Aim: find the pressure at which AlB3N4 (Imm2) has a minimum direct gap of 4.701 eV, within 0.010 eV, using PBE0@PBE in GPAW 26.7.0. Relaxation of the structures was done earlier with PBE+D3(BJ), not with the method used here. The only available settings are 0, 0.5, 1 and 2 GPa.

At 0 GPa, the first run gives 4.957 eV. Because the first run already sits at the end of the available range and its result is too high, the search continues on the one remaining side with 0.5 GPa, which yields 4.884 eV. Drawing a straight line through the last two results puts the target near 1.75 GPa. The closest available setting is 2 GPa, which gives 4.706 eV. That is close enough to the target of 4.701 eV, and the search stops after three runs.

For reference, here are all runs described above, in the order they were made:

\begin{tabular}{lr}
\hline
pressure (GPa) & minimum direct gap (eV) \\
\hline
0 & 4.957 \\
0.5 & 4.884 \\
2 & 4.706 \\
\hline
\end{tabular}